Target in-plane stress for Sc4Al2CuIr (R-3m): a scan over biaxial strain in the (0001) plane

At which biaxial strain in the (0001) plane does Sc4Al2CuIr (R-3m) have an in-plane stress of -2.371 GPa, to within 0.200 GPa? We address this with PBE calculations in GPAW. Runs were possible only at the settings -1, -0.5, +0.5 and +1 %.

The first run, at +0.5 %, gives 1.058 GPa. The result so far is too high. It is known that more stretching needs more tensile stress. The next run therefore uses -0.5 %. It gives -1.102 GPa. By a linear estimate, the target lies at roughly -1.09 %. The run is made at -1 %, the nearest available setting. It returns -2.247 GPa. The search stops here. The setting -1 % yields -2.247 GPa, meeting the target after three runs.